The goal is the strain along [1-100] under uniaxial stress that brings the volume per atom of GaInN2 (P3m1) to 13.305 Å³, with a tolerance of 0.009 Å³. The runs use PBEsol in VASP 6.6.1. The search is limited to the settings -1.5, -0.75, 0, +0.75 and +1.5 %.

We start at 0 % and obtain 13.397 Å³. The value so far is too high. Since stretching a crystal usually gives it more volume, the search moves to -1.5 %, which gives 13.306 Å³. That is within the tolerance, which ends the search after two runs.